Finding the pressure that gives SiSn (P6_3mc) a target change in volume per atom

We determine the pressure at which the change in volume per atom of SiSn (P6_3mc) reaches -5.758 % within 0.300 %, using CHGNet 0.3.0 calculations in the chgnet package. We considered exclusively the values 2, 4, 6 and 8 GPa.

A first calculation at 8 GPa returns -9.602 %. Here the first setting, taken from one end of the range, gave too low a result. Consequently, the search moves to 6 GPa, which gives -8.119 %.

Linear estimation from the last two points suggests about 2.8 GPa, so 2 GPa is run next, yielding -2.736 %. Next comes 4 GPa, the setting closest to the linear estimate of about 4.2 GPa. It gives -5.843 %. The result agrees with the target of -5.758 % within the tolerance, and the search is complete.

Below, the runs appear in the order in which they were made.

| pressure (GPa) | change in volume (%) |
|---|---|
| 8 | -9.602 |
| 6 | -8.119 |
| 2 | -2.736 |
| 4 | -5.843 |